## Progress on finding the biaxial strain in the (001) plane that gives BP (zinc blende) the wanted mean nearest-neighbour distance

For BP (zinc blende) we set out to find the biaxial strain in the (001) plane at which its mean nearest-neighbour distance reaches 2.002 Å, within 0.002 Å, by calculation with GFN1-xTB in tblite 0.8.0. The calculations could only be carried out at -2.4, -1.2, 0, +1.2 and +2.4 %, so the answer has to be read from these settings.

The first run, at 0 %, gave 1.981 Å.

The value obtained so far was too low, and since stretching a crystal usually moves its atoms apart, the search moved to +2.4 %, which gave 2.003 Å. This lies within the tolerance, so the search ended here after two runs.